So for Nb6Fe7 (R-3m), we're looking for the biaxial strain in the (0001) plane where the maximum atomic spin moment comes out at 1.389 μB, within 0.008 μB. The runs are PBE, done in VASP. We can't pick any setting we like. We can run at -1, 0, +1 and +2 %, and only there.

Start with 0 %. It comes out at 1.413 μB. That's too high. One run doesn't tell us which way to go. So we try -1 % next. It gives 1.393 μB. Close enough to 1.389 μB. We can stop.